**Finding the biaxial strain in the (010) plane at which Zn2CdHg2S5 (Imm2) reaches the wanted mean nearest-neighbour distance**

We look for the biaxial strain in the (010) plane at which Zn2CdHg2S5 (Imm2) has a mean nearest-neighbour distance of 2.4097 Å, within 0.0010 Å. All runs use r2SCAN in VASP. Calculations can be run at -1.5, -0.75, 0, +0.75 and +1.5 % and at no other settings.

The first result, at 0 %, is 2.4146 Å. So far the result is too high, and stretching a crystal usually moves its atoms apart. The search therefore moves to −1.5 %, giving 2.4048 Å. A linear estimate from the last two runs puts the target near −0.75 %. We run at −0.75 %, the closest available setting, and get 2.4096 Å. This is close enough to the target, and the search ends after three runs.

Each run from this report appears below in the sequence in which it was made.

| strain (%) | mean nearest-neighbour distance (Å) |
|---|---|
| 0 | 2.4146 |
| −1.5 | 2.4048 |
| −0.75 | 2.4096 |